# Search for a target net spin moment per atom among crystals that contain titanium

The aim is to find which of 12 crystals that contain titanium has a net spin moment per atom of 0.111 μB, within 0.020 μB. The net spin moment per atom is calculated for one candidate at a time with PBEsol in VASP 6.6.1.

The table below lists the density of states near the Fermi level of each candidate as obtained in earlier calculations.

\begin{tabular}{lrr}
\hline
candidate & structure & DOS within 0.2 eV of the Fermi level (states/eV per atom) \\
\hline
MgTi2 & P6\_3/mmc & 1.77 \\
TiAl5 & R32 & 0.69 \\
TiNbPb2O6 & P4/mmm & 0.24 \\
TiTe & rock salt & 1.55 \\
TiCrB3 & Cmcm & 0.48 \\
TiSn & P6\_3mc & 1.03 \\
La3TiO6 & P-62m & 0.43 \\
Ti2MnAl2FeCu2 & P-4m2 & 0.74 \\
ZrTi2CrN4 & P2/m & 0.48 \\
TiP & P6\_3/mmc & 0.35 \\
TiCo & P4/nmm & 1.17 \\
TiAu2 & I4/mmm & 0.61 \\
\hline
\end{tabular}

Earlier results for crystals that contain titanium show that a higher density of states near the Fermi level mostly goes with a larger net spin moment per atom. This tendency guided the choice of candidates. The search begins with TiTe, which gives 0.274 μB. This result is too high, so a crystal with a lower density of states near the Fermi level is taken next: TiSn, with 1.03 states/eV per atom. It gives 0.403 μB. For TiSn, the value departs from the target against the expected trend. This shows that other factors besides the density of states near the Fermi level play a part. The search continues. Since the result is too high, TiNbPb2O6 is chosen next for its lower density of states near the Fermi level of 0.24 states/eV per atom. Its calculated value is 0.011 μB. By a straight line through the last two points, the target corresponds to a density of states near the Fermi level of about 0.44 states/eV per atom. La3TiO6, with 0.43 states/eV per atom, is the closest of the remaining crystals and gives 0.068 μB. A linear estimate based on the two most recent results suggests a density of states near the Fermi level near 0.57 states/eV per atom. Calculated next is TiAu2, the nearest remaining at 0.61 states/eV per atom, giving 0.096 μB. As the result lies within the tolerance, the search ended with this crystal.